To find the share of Sn replaced by Si at which Sn (I4_1/amd) had a lattice parameter a of 5.0656 Å, within 0.0500 Å, a series of PBEsol calculations was run in VASP. Runs were possible at 0, 25, 50, 75 and 100 % and at no intermediate or further settings.

The first run, at 25 %, gave 5.5906 Å.

Too high a value had been obtained, and with only one run the direction was unclear. At 0 %, the second run gave 5.8184 Å.

Drawing a straight line through the last two results placed the target near 83 %. The closest setting available was 75 %, and it gave 5.0742 Å.

The search was therefore finished, having reached 5.0656 Å within the tolerance.